**Search over biaxial strain in the (110) plane for a target minimum direct gap in MgTlH3 (cubic perovskite)**

We looked for the biaxial strain in the (110) plane at which MgTlH3 (cubic perovskite) has a minimum direct gap of 2.90 eV, to within 0.01 eV, using PBE in VASP. The possible settings were 0, +1, +2 and +3 %, and runs were restricted to these.

The search began at 0 %. The result was 3.12 eV. After the first run at the end of the range gave too high a value, the only settings left were on one side of it. We ran +1 % next. The result was 3.05 eV. A linear estimate from the last two runs gave about +3.1 %. At +3 %, the nearest available setting, the result was 2.90 eV. With that, the target was met and the search was closed.